Which of the 8 crystals that contain yttrium reaches a band gap of 0.276 eV, within 0.020 eV? To answer this, LDA (VWN) calculations in FLEUR are run for one candidate at a time. Structures used here come from an earlier relaxation with r2SCAN.

The following table gives the mean atomic mass of each candidate, which is already known.

```
candidate	structure	mean atomic mass (u)
YNiSb	half-Heusler	90
YTl3	Cu3Au type	176
YN	P6_3/mmc	51
YIn2N3	C2/c	60
LuYNi2Sb2	P-4m2	104
YPt3	Cu3Au type	169
LaYSb2	P4/mmm	118
Y6ScGaN8	R-3m	48
```

Guiding the choice is a trend seen in earlier results for crystals that contain yttrium, where a higher mean atomic mass mostly goes with a smaller band gap.

The search opens with YN, which gives 0.620 eV. The value lies above the target, so the search turns to a higher mean atomic mass and takes LuYNi2Sb2, at 104 u. This gives 0.237 eV. Linear estimation from the last two results suggests a mean atomic mass of about 99 u. With 90 u, YNiSb is the nearest candidate left. It yields 0.286 eV. This crystal is the one the search was looking for, found after three runs.